Screening crystals that contain niobium by shear modulus

The task: find one of 12 crystals that contain niobium whose shear modulus is 51 GPa, within 1 GPa. We calculate candidates one by one with rVV10 in the unnamed code.

The table below shows the volume per atom for each candidate, taken from earlier calculations.

```
candidate,volume per atom (Å³)
TaNb3S8 (P-3m1),19.963
NbPt3S8 (P-3m1),19.994
NbSn3S8 (P-3m1),23.199
NbSbS4 (P-6m2),21.818
NbFeS4 (P-6m2),18.450
NbWMo2S8 (P-6m2),18.902
ZrNb3S8 (P-3m1),20.571
Ta3NbS8 (P-3m1),19.992
TaNbS4 (P-3m1),19.783
Hf3NbS8 (P-3m1),21.941
NbReMo2S8 (P-6m2),18.905
Nb2O5 (C2/m),14.412
```

Earlier results for crystals that contain niobium show that those with a larger volume per atom mostly have a lower shear modulus. We use this to guide the choice. Candidate one is Ta3NbS8. The calculation gives 30 GPa. We need a higher value, so we move to a smaller volume per atom. Nb2O5 has 14.412 Å³ and gives 51 GPa. That matches the target of 51 GPa, and we stop here after two runs.